Band gap as a selection criterion for crystals that contain aluminium

This section describes a search among 13 crystals that contain aluminium for one whose band gap equals 5.386 eV, within 0.200 eV. Each candidate is calculated individually with HSE06+D3(BJ)-ATM in the unnamed code. All calculations were performed on structures that had been relaxed beforehand with PBEsol. The table below gives the known mean atomic mass of every candidate.

| candidate | mean atomic mass (u) |
|---|---|
| Al2O3 (Pbcn) | 20.39 |
| Sc2AlGa4InO12 (P1) | 35.13 |
| AlIn5N6 (P3m1) | 57.09 |
| Al4SnO8 (C2/m) | 27.28 |
| Al3Ga2InN6 (Cm) | 34.94 |
| AlB5N6 (P3m1) | 13.76 |
| AlGa2In3Sb6 (C222) | 103.45 |
| AlIn2Sb3 (Imm2) | 103.65 |
| SrHfAl2O6 (P4/mmm) | 41.61 |
| YAl3Ga2N6 (Cm) | 32.78 |
| AlGa5N6 (P3m1) | 38.30 |
| Sc4AlInN6 (Pm) | 33.81 |
| TaAlN2 (P3m1) | 58.99 |

The selection of candidates is guided by earlier results for crystals that contain aluminium, in which a higher mean atomic mass mostly goes with a smaller band gap.

Starting with AlIn2Sb3, the result obtained is 0.966 eV. This is too low, so a crystal with a lower mean atomic mass is chosen next: SrHfAl2O6, with a mean atomic mass of 41.61 u. It gives 3.604 eV. Since the result falls short of the target, the next candidate should have a lower mean atomic mass. Al2O3, at 20.39 u, is selected and yields 7.409 eV. A linear estimate from the two most recent results puts the target near a mean atomic mass of 31.67 u. The nearest remaining candidate is YAl3Ga2N6 (32.78 u), which yields 3.689 eV. A straight line through the last two results places the target at a mean atomic mass of about 27.13 u. Of the remaining candidates, Al4SnO8 comes closest, at 27.28 u, and gives 5.382 eV. This crystal is therefore the one sought, and the search ends after five runs.